**Searching among films with (110) faces for a crystal with a given ionisation energy**

I want to find, among 11 films with (110) faces, one with an ionisation energy of 4.4 eV within 0.1 eV. Each candidate is calculated separately with PBE in PySCF 2.15.1. All structures were first relaxed with PBEsol, and I used them as they were. Here is the band gap of each candidate as known from earlier calculations.

| candidate | crystal structure | film | band gap (eV) |
|---|---|---|---|
| ZnS(110) | zinc blende | 3.8 Å | 2.9 |
| TiNiSn(110) | half-Heusler | 4.1 Å | 0.2 |
| PbSe(110) | rock salt | 8.7 Å | 1.1 |
| InAs(110) | zinc blende | 10.7 Å | 0.7 |
| HgTe(110) | zinc blende | 13.8 Å | 0.4 |
| AlP(110) | zinc blende | 15.5 Å | 1.2 |
| CdSe(110) | zinc blende | 6.4 Å | 1.6 |
| ZnSe(110) | zinc blende | 4.0 Å | 2.6 |
| VGaS4(110) | Cmcm | 5.6 Å | 0.9 |
| CdTe(110) | zinc blende | 13.9 Å | 1.3 |
| PbS(110) | rock salt | 8.3 Å | 1.2 |

In earlier results for films with (110) faces, the ionisation energy is mostly higher when the band gap is larger. This tells me which candidate to try.

For AlP(110), my first candidate, I obtain 5.8 eV.

The result is above the target. Next I try TiNiSn(110), whose band gap is smaller (0.2 eV), and obtain 4.1 eV.

A linear estimate from the last two results gives a band gap of about 0.4 eV. The closest remaining candidate is HgTe(110) (0.4 eV), which yields 4.5 eV.

This crystal is the answer, and I need no further candidates.